Using SevenNet-0 in SevenNet, we calculate the density of 10 crystals that contain iron one at a time until one comes to 8.71 g/cm³, within 0.20 g/cm³.

The table below lists the known mean atomic mass of each candidate.

```
candidate   structure  mean atomic mass (u)
MnFeCo6        P4/mmm                 58.05
GaFe3      Cu3Au type                 59.31
Fe2PdPt          Pmmm                103.30
ScFeO3            R3c                 29.76
HfVFe2        Heusler                 85.28
Fe8W3Mo          P3m1                 91.19
FeCoAuPd         Pmmm                104.54
FeCo2Ge       Heusler                 61.59
Fe2Ni5Pd         Pmmm                 63.95
FePI           Pmn2_1                 71.24
```

Previous results for crystals that contain iron point to a simple trend, in which those with a higher mean atomic mass mostly also have a higher density. The choice of candidates follows this trend.

We start with HfVFe2, which gives 10.27 g/cm³.

To bring the result down, we choose Fe2Ni5Pd, whose mean atomic mass is lower at 63.95 u. The calculation gives 9.14 g/cm³.

From the last two results, a straight line reaches the target at a mean atomic mass of about 55.83 u. We take MnFeCo6 (58.05 u), the nearest remaining candidate, and get 8.82 g/cm³.

Its value matches the target of 8.71 g/cm³ within the tolerance, so this is the crystal the search was meant to find.